# Screening crystals of space group I2_12_12_1 by maximum zone-centre phonon frequency without LO shift

The task is to find, among 13 crystals of space group I2_12_12_1, the one with a maximum zone-centre phonon frequency without LO shift of 860.0 cm⁻¹ within 20.0 cm⁻¹. Calculations with MACE-MPA-0 in MACE 0.3.16 treat the candidates one by one. The following table lists the mean atomic mass of each candidate, which is already known.

| candidate | mean atomic mass (u) |
|---|---|
| GaAuAsCl | 94.27 |
| LiGaAsCl | 46.76 |
| Zn2HgS3 | 71.25 |
| AlAgSeS | 61.47 |
| GeSeS | 61.22 |
| MgZnGeO4 | 32.33 |
| GaAgAsCl | 71.99 |
| ZnSiBiSb | 106.05 |
| BeSnTeC | 66.83 |
| ZnSnAsP | 72.50 |
| Zn2HgSe3 | 94.71 |
| Zn2HgTe3 | 119.02 |
| MgZnSiO4 | 25.97 |

For crystals of space group I2_12_12_1, earlier results link a higher mean atomic mass to a lower maximum zone-centre phonon frequency without LO shift in most cases. The choice of the next candidate follows this trend. Starting with Zn2HgSe3, the search obtains 196.0 cm⁻¹. The value is too low, so MgZnGeO4, with a lower mean atomic mass of 32.33 u, comes next and gives 712.1 cm⁻¹. Too low. A candidate with a lower mean atomic mass follows, namely MgZnSiO4 at 25.97 u, and yields 863.3 cm⁻¹. The crystal therefore fits the target, which ends the search.